Using PBE in VASP 6.6.1, I look for the share of P replaced by Nb at which the volume per atom of KAg2PS4 (I-42m) equals 24.168 Å³, within 0.100 Å³. Runs are available at 0, 33.3, 66.7 and 100 % and at no other setting.

Starting at 66.7 %, I obtain 24.988 Å³. I am above the target and do not yet know in which direction to go. At 0 % I get 23.427 Å³. A straight line through the last two runs reaches the target at about 32 %. The nearest setting available is 33.3 %, and it gives 24.153 Å³. This is within the tolerance of the target, so I stop here after three runs.